Which of 14 crystals that contain gallium has an effective hole mass of 0.4 mₑ, within 0.1 mₑ? To answer this, we run PBEsol calculations in VASP, one candidate at a time.

The table below lists the band gap for each candidate, taken from earlier calculations.

```
candidate       structure  band gap (eV)
GaAlSb2                Pm           0.39
Mg2AlGa3O8           R-3m           3.48
Y2AlGa3N6              P1           2.39
MgZnGaCuS4            I-4           1.48
ScAlGaInAs4            Pm           0.58
Al2Ga3Sb3P2            Cm           0.34
Sc4AlGa3In2N10         Cm           0.91
Ga4As3P              P3m1           0.63
Al3GaTeSeS2            P1           1.53
GaInSeS                Pm           0.77
MgGa2In2CdO8           Pm           1.22
Al2Ga2InAs3P2          Pm           0.74
Al2GaN3              C222           3.20
Ga3As2P            P6_3mc           0.73
```

Earlier results show a trend for crystals that contain gallium. When their band gap is larger, their effective hole mass is mostly larger as well, so I let this guide the choice.

The search opens with ScAlGaInAs4, which gives 0.1 mₑ.

Because the result is too low, we move to a larger band gap and choose MgGa2In2CdO8 (1.22 eV). Its result is 1.9 mₑ.

A straight line through the last two results places the target at a band gap of about 0.69 eV. Of the remaining candidates, Ga3As2P comes closest (0.73 eV), and it gives 0.1 mₑ.

We fit a straight line to the last two results and obtain a band gap of about 0.81 eV for the target. The closest remaining candidate, GaInSeS with 0.77 eV, gives 0.4 mₑ.

This matches 0.4 mₑ within the tolerance, so the search ends here after four runs.